# Finding the strain along [100] under uniaxial stress that gives Si13Ge3 (Cm) a chosen volume per atom

The aim is to find the strain along [100] under uniaxial stress at which Si13Ge3 (Cm) has a volume per atom of 21.040 Å³, within 0.020 Å³. The runs use SevenNet-0 in SevenNet 0.13.0. Runs can be made at -2, -1, 0, +1 and +2 % only.

The search starts at 0 %. This gives 20.946 Å³. The result so far was too low. Since stretching a crystal usually gives it more volume, the next run used +1 %. It gave 21.045 Å³. This is within the tolerance, and the search ended.